**Selecting from crystals that contain hafnium by band gap**

Which of these 10 crystals that contain hafnium has a band gap of 0.47 eV, within 0.10 eV? We calculate the band gap with PBE in GPAW, one candidate at a time.

For every candidate we already know the mean atomic mass, as the following table shows.

| candidate | mean atomic mass (u) |
|---|---|
| HfCO4 (Cc) | 42.42 |
| HfNb5C5 (Cm) | 63.92 |
| BaHfInSi2 (Cmmm) | 97.36 |
| Ba2SrHf3O9 (Cmmm) | 69.45 |
| Hf2SiSnO8 (P2) | 52.65 |
| HfTi3Si4 (Pmmm) | 54.30 |
| HfSi2SnO8 (Pmmm) | 40.11 |
| HfZn2 (cubic Laves) | 103.08 |
| Zr2HfTiS8 (C2/m) | 55.44 |
| Hf3Al2WC2 (P3m1) | 99.66 |

Earlier results for crystals that contain hafnium show that those with a higher mean atomic mass mostly have a smaller band gap. We use this to guide the choice.

1. The first candidate is HfCO4, and its band gap comes out as 4.31 eV.
2. To bring the result down, we pick a crystal with a higher mean atomic mass, namely BaHfInSi2 at 97.36 u. The calculation gives 0.00 eV.
3. That is too low, so we turn to a crystal with a lower mean atomic mass: Ba2SrHf3O9, with 69.45 u. It gives 3.59 eV.

After three runs, the search ends without a match. The results so far, together with the rule that guided the search, place the wanted crystal at a mean atomic mass between 69.45 u and 97.36 u, but none of the untried candidates falls in that range. The closest result was that of BaHfInSi2, at 0.00 eV.